The volume per atom of CeZrNi4 (F-43m) as a function of the strain along [111] under uniaxial stress

The task is to find the strain along [111] under uniaxial stress that brings the volume per atom of CeZrNi4 (F-43m) to 14.250 Å³, within 0.009 Å³. Each run is a calculation with PBEsol in VASP 6.6.1. Calculations are available only at the following settings: 0, +1, +2 and +3 %.

The first run, at 0 %, gives 14.130 Å³.

So far the result is too low. It is known that stretching a crystal usually gives it more volume. The search therefore moves to +2 %. The value there is 14.245 Å³. This lies within the tolerance of the target, so the search ends.